Sought here is the share of N replaced by As at which Ta2Nb3N5 (C2) attains a lattice parameter c of 4.1311 Å, within 0.0100 Å, as calculated with MACE-MPA-0 in MACE 0.3.16. Runs are restricted to 0, 6.67, 10 and 20 %, and no intermediate settings can be computed.

Starting at 6.67 %, the calculation yields 4.1848 Å. Too high so far. A single run cannot show the direction, so the next run is at 0 %, which gives 4.1259 Å. That is close enough to 4.1311 Å, so the search stops after two runs. An interpolation between the runs places exactly 4.1311 Å at about 0.59 %.